## Target mean nearest-neighbour distance for Ti2Te2C (I4/mmm), varying the share of Te replaced by Se

Target: a mean nearest-neighbour distance of 2.36 Å for Ti2Te2C (I4/mmm), within 0.01 Å, to be reached by adjusting the share of Te replaced by Se. Runs use rev-vdW-DF2 in VASP. We can run at 0, 25, 50, 75 and 100 %, nothing in between.

First run at 50 % gives 2.34 Å. The result lies below the target, so a second run at 0 % is needed to find the direction. It gives 2.38 Å.

Following a straight line through the last two runs, about 25 % should hit the target. At 25 %, the nearest setting available, the result is 2.36 Å. Close enough to 2.36 Å, and the search stops here.

The runs, in the sequence they were carried out:

```
share replaced (%)  mean nearest-neighbour distance (Å)
50                                                 2.34
0                                                  2.38
25                                                 2.36
```